At which pressure would the mean nearest-neighbour distance of InCu2Au (F-43m) come to 2.637 Å, within 0.004 Å? We answered this with PBEsol+D3(BJ) runs in GPAW. The available runs covered 0, 4, 8, 12 and 16 GPa and no other settings.

The first run, at 0 GPa, gave 2.677 Å. The result so far was too high. It is known that pressure usually brings the atoms closer together, so 4 GPa was chosen next and gave 2.655 Å.

A linear estimate from the last two runs put the target near 7.3 GPa, so we ran at 8 GPa, the closest setting available. It gave 2.636 Å. This met the target of 2.637 Å within the tolerance after three runs in total.